The question is which of 12 crystals of space group Pa-3 has a longitudinal speed of sound of 3.28 km/s, within 0.20 km/s. The longitudinal speed of sound is calculated with PET-MAD-S 1.6 in UPET, one candidate at a time. Earlier calculations give the mean nearest-neighbour distance of each candidate, as listed in the table below.

```
candidate  mean nearest-neighbour distance (Å)
NiTe2                                   2.6442
PtP2                                    2.2546
PdTe2                                   2.7917
NiP2                                    2.2128
ZnS2                                    2.2220
PdP2                                    2.2538
RuS2                                    2.2512
PtTe2                                   2.7661
WAs2                                    2.5490
FeS2                                    2.1872
GaP                                     2.3152
CdS2                                    2.2923
```

Earlier results for crystals of space group Pa-3 show that those with a larger mean nearest-neighbour distance mostly have a lower longitudinal speed of sound, and this guides the choice of candidates.

First to be calculated is NiP2, which comes out at 7.34 km/s.

Since the result lies above the target, the next candidate should have a larger mean nearest-neighbour distance. The crystal PdTe2, with 2.7917 Å, gives 3.32 km/s.

With this the result falls inside the tolerance, which identifies the crystal that was looked for.